Can one of 14 crystals of space group P3m1 reach a Fermi velocity of 5.202 ×10⁵ m/s? A match within 0.200 ×10⁵ m/s counts. We test candidates one after another with LDA, run in Quantum ESPRESSO 7.5. These calculations start from structures that were already relaxed with PBE+D3(BJ). The table below gives the mean atomic mass of each candidate, which is known in advance.

| candidate | mean atomic mass (u) |
|---|---|
| VTeSe | 85.8 |
| TaSbCl | 112.7 |
| HfTeSe | 128.4 |
| InAuO2 | 85.9 |
| TaSeS | 97.3 |
| ZrTeSe | 99.3 |
| TiTeS | 69.2 |
| VAsBr | 68.6 |
| HfTeS | 112.7 |
| NbSbCl | 83.4 |
| AlAuO2 | 64.0 |
| TaPF | 77.0 |
| TiSeS | 53.0 |
| ZrTiBr2 | 74.7 |

A rule of thumb guides the next pick. In earlier results for crystals of space group P3m1, those with a higher mean atomic mass mostly have a higher Fermi velocity.

For TaPF, the first candidate, the Fermi velocity is 3.690 ×10⁵ m/s. To bring the value up, we need a higher mean atomic mass. TaSeS has 97.3 u and gives 5.311 ×10⁵ m/s. The result is within the tolerance of the target value. This crystal is the answer.